Finding a wanted formation energy among crystals that contain hafnium

One candidate at a time, PBE runs in the unnamed code look for a crystal among 9 crystals that contain hafnium with a formation energy of -1.688 eV/atom, within 0.080 eV/atom.

Earlier calculations already provide the mean nearest-neighbour distances of the candidates, shown here:

| candidate | mean nearest-neighbour distance (Å) |
|---|---|
| ZrHfTiN3 (Imm2) | 2.21 |
| ZrHfTi2Si3Ge (Pm) | 2.57 |
| HfCd2O4 (Pbam) | 2.15 |
| Rb2HfI3Cl3 (Fmm2) | 2.92 |
| Zr2Hf4C3N3 (Cm) | 2.28 |
| HfCoSi2 (Pmmm) | 2.68 |
| Ca2HfRuO6 (P4/mmm) | 2.15 |
| ZrHfGe2O8 (C222) | 1.95 |
| ZrHfMo2Si4 (Pmm2) | 2.58 |

Since a larger mean nearest-neighbour distance has mostly meant a higher formation energy for crystals that contain hafnium in earlier results, the next candidate is picked by its mean nearest-neighbour distance. The search starts with Zr2Hf4C3N3, which gives -1.379 eV/atom. To come down, the next choice is HfCd2O4, whose mean nearest-neighbour distance of 2.15 Å is smaller. It gives -2.021 eV/atom. A straight line through the two latest results reaches the target at a mean nearest-neighbour distance of about 2.22 Å. Next is ZrHfTiN3, the closest left at 2.21 Å, giving -1.670 eV/atom. With this result the search has found its crystal, after three runs.